## Searching among crystals that contain nitrogen for a chosen band gap

One at a time, 13 crystals that contain nitrogen are examined with LAK in VASP to find a crystal whose band gap comes to 0.60 eV, within 0.10 eV. The atomic positions and cell shapes come from a prior relaxation at the PBEsol level. For each candidate, the mean atomic mass is available in advance, as shown here.

```
candidate,mean atomic mass (u)
Ge2N2O (Cmc2_1),37.85
ZrHfTi4N6 (C2),45.44
ZrTi7N8 (P2/m),33.65
TaCrN2 (R-3m),65.24
Ga2InBN4 (Cm),40.14
Zr2Hf3Si4N (R3m),84.43
CsYCdN2 (P222),72.45
HfSi3Ge2N8 (Pm),37.15
Ga2PN (Pm),46.11
Mg2SiSnN4 (Aem2),31.43
AlN (zinc blende),20.49
ZrTiRuN3 (P3m1),47.03
YGaInN3 (C2/m),52.58
```

In crystals that contain nitrogen, as earlier calculations show, a higher mean atomic mass mostly coincides with a smaller band gap. The search takes this tendency as its guide. Beginning with Zr2Hf3Si4N, the band gap is found to be 0.00 eV. The last result lies below the target, which points to a crystal with a lower mean atomic mass. CsYCdN2, at 72.45 u, produces 0.67 eV. The result identifies this crystal as the one sought, which concludes the search.